### Band gap of crystals of space group R3m: locating a target value

Among 14 crystals of space group R3m, we look for one with a band gap of 1.107 eV, to within 0.060 eV. Candidates are calculated one after another with PBEsol in Quantum ESPRESSO. From earlier calculations, the formation energy of every candidate is known. The values are:

| candidate | formation energy (eV/atom) |
|---|---|
| AlGa4Sb2As3 | -0.2071 |
| Zn5Te2S3 | -0.5775 |
| AlGa4P5 | -0.4398 |
| In5AsP4 | -0.2021 |
| Mg5TeSe2S2 | -1.1893 |
| AlCuSe2 | -0.5134 |
| Al2PN | -0.6980 |
| VMnPb3O8 | -1.6554 |
| ZrHf2TiO8 | -3.3770 |
| Ca2Zn3O5 | -1.9431 |
| In5Sb3N2 | 0.2782 |
| AlGa4As4P | -0.3490 |
| Si3Sn2Pb2C3 | 0.3466 |
| AgSbS2 | -0.1456 |

The choice is guided by earlier results for crystals of space group R3m: in these, a higher formation energy mostly comes with a smaller band gap.

The first candidate is In5AsP4. Its band gap comes out at 0.230 eV. Too low. Next is a crystal with a lower formation energy, namely VMnPb3O8 (-1.6554 eV/atom), which gives 0.772 eV. Since the value is below the target, we move to a lower formation energy and take Ca2Zn3O5, whose formation energy is -1.9431 eV/atom. The result is 1.274 eV. The search ends without a match. From the results so far and the rule that guided the search, the wanted crystal should have a formation energy between -1.9431 eV/atom and -1.6554 eV/atom, but none of the untried candidates falls in that interval. The closest result was that of Ca2Zn3O5, at 1.274 eV.